## Biaxial strain in the (11-20) plane and the density of Te (P3_221)

This section determines the biaxial strain in the (11-20) plane at which the density of Te (P3_221) reaches 6.52 g/cm³, within 0.01 g/cm³. The question is answered by calculations with LDA in CP2K 2026.2. Calculations can be performed only at the following settings: -2, -1, 0, +1 and +2 %.

A first calculation is carried out at 0 % and returns 6.60 g/cm³.
It is known that stretching a crystal usually lowers its density. As the value at this stage is too high, the search proceeds to +2 %, which gives 6.45 g/cm³.
A linear estimate based on the last two results places the target near +1.1 %. The run is therefore made at +1 %, the closest available setting, and yields 6.52 g/cm³.
With this result the target of 6.52 g/cm³ is met within the tolerance, and the search is complete.